For BaGeB2O6 (R-3), I look for the share of B replaced by Al that brings the maximum gap near the Fermi level to 6.181 eV, with a tolerance of 0.050 eV. Each run is an HSE06 calculation in the unnamed plane-wave code. I can only run the calculation at the following settings: 0, 7.14, 12.5 and 25 %.

At 25 % the calculation gives 5.145 eV.

At the extreme setting I started from, the result was too low. With just one direction left open, 7.14 % is next, and it gives 5.995 eV.

Fitting a straight line through the two latest runs, I estimate 3.2 %. At 0 %, the closest setting available, the value is 6.162 eV.

That meets the tolerance, and the search is complete.

Here, in the order in which I made them, are all the runs discussed so far.

```
share replaced (%),max. gap near the Fermi level (eV)
25,5.145
7.14,5.995
0,6.162
```